Searching over the biaxial strain in the (0001) plane for a target density in NiPd (R-3m)

In this example we ask at which biaxial strain in the (0001) plane the density of NiPd (R-3m) reaches 10.719 g/cm³, within 0.030 g/cm³. We answer the question with calculations using WC in SIESTA. It should be kept in mind that runs are possible at -2, -1, 0, +1 and +2 % and at no other settings.

To begin with, we try +2 %, and the result is 10.458 g/cm³.

The value so far is too low. We know that stretching a crystal usually lowers its density, so the next setting to try is 0 %. It gives 10.713 g/cm³.

This is within the tolerance of the target, so the search ends here after two runs.